The question is at which share of S replaced by Se the density of Cd3CoS4 (Amm2) reaches 5.2 g/cm³, within 0.1 g/cm³. I answered it with calculations using PBE in VASP 6.6.1. Keep in mind that calculations could only be done for 0, 25, 50, 75 and 100 %.

A first run at 0 % yields 4.5 g/cm³.

With the first run at the end of the range already too low, the search could only move one way. Running 50 % gave 5.0 g/cm³.

Drawing a straight line through the last two points puts the target near 70 %. At 75 %, the closest setting available, the result is 5.2 g/cm³.

Close enough: the result is within tolerance, and three runs were needed in total.